### Selecting point defects in crystals that contain selenium by change in volume per atom

This entry searches 15 point defects in crystals that contain selenium for a change in volume per atom of 1.3 % within 0.3 %. Each candidate is calculated in turn with PBE+D3(BJ) in GPAW 26.7.0. Earlier calculations give the distance to the site's neighbours of each candidate, listed below.

| candidate | crystal structure | defect | mean distance to neighbours (Å) |
|---|---|---|---|
| TaTeSe | R3m | 25% Bi | 2.92 |
| VMoSe2S2 | P-6m2 | Cl-doped, cell of 24 atoms | 2.44 |
| Sn4Se7S | Pm | P-doped, cell of 24 atoms | 2.62 |
| SnSeS | Cm | Sb-doped, cell of 27 atoms | 2.93 |
| Pt2SnSe6 | P-3m1 | Br-doped, cell of 36 atoms | 2.90 |
| Al3Ga5Se8 | P3m1 | Ge-doped, cell of 48 atoms | 2.58 |
| Ga2In2SeS3 | P3m1 | Zn-doped, +1.5% biaxial strain in the (0001) plane, cell of 32 atoms | 2.48 |
| W4Se5S3 | P3m1 | Mo-doped, cell of 36 atoms | 2.52 |
| MgSe | zinc blende | 12.5% I | 3.06 |
| Sn4Se3S5 | Cm | I-doped, cell of 24 atoms | 3.03 |
| Ga8Se7S | P3m1 | 4.76% As | 2.42 |
| NbWSe4 | P-3m1 | Cl-doped, cell of 36 atoms | 2.52 |
| PtSnSe4 | P-3m1 | 25% P | 2.40 |
| MoTeSe | P-6m2 | Bi-doped, cell of 24 atoms | 3.06 |
| Mo4Te3Se2S3 | P3m1 | Re-doped, cell of 36 atoms | 2.61 |

In earlier results for point defects in crystals that contain selenium, those whose distance to the site's neighbours is larger mostly have a larger change in volume per atom. The selection follows this rule, restricted to point defects in crystals that contain selenium.

1. First candidate: MgSe with 12.5% I, giving 4.5 %.
2. Above target, so a smaller distance to the site's neighbours is needed. Br-doped Pt2SnSe6, at 2.90 Å, gives 1.6 %.

This crystal is the one that was looked for. No further candidates are checked.